# Solution sheet: pressure and the lattice parameter c of CoPdO2 (R-3m)

Task: find the pressure at which CoPdO2 (R-3m) has a lattice parameter c of 17.796 Å, within 0.008 Å. The runs use PET-OMat-S in UPET. The choice of setting is limited to 0, 3, 6 and 12 GPa.

The calculation at 3 GPa comes first. It gives 17.840 Å.

The current value is too high. Physics tells us that pressure usually shortens the lattice parameters. This points to 6 GPa, which gives 17.797 Å. This meets the target 17.796 Å. No further runs are needed.